A crystal with the wanted density of states near the Fermi level among crystals that contain arsenic

Question: which of 8 crystals that contain arsenic reaches a density of states near the Fermi level of 0.688 states/eV per atom, to within 0.020 states/eV per atom? Candidates are run one after another with PW91 in FLEUR MaX-R8.1. The structures used here come from an earlier relaxation with r2SCAN.

Here is the mean atomic mass of every candidate, known beforehand:

```
candidate           mean atomic mass (u)
Nb2AsC (P6_3/mmc)                     68
AgAsSe2 (R-3m)                        85
Al4Sb3As (Cmmm)                       69
Nb2GeAs (P6_3/mmc)                    83
Ta3As5 (P4/mmm)                      115
LaRh2As2 (P4/nmm)                     99
GaPt6As (P4/mmm)                     164
AlGaAsN (Pmm2)                        46
```

Earlier results for crystals that contain arsenic show that those with a higher mean atomic mass mostly have a higher density of states near the Fermi level. This helps decide which candidate to try next. We start with Ta3As5, which gives 0.720 states/eV per atom. That is too high, so next comes a crystal with a lower mean atomic mass: LaRh2As2, at 99 u. It gives 0.682 states/eV per atom. This is the crystal the search was after, found after two runs.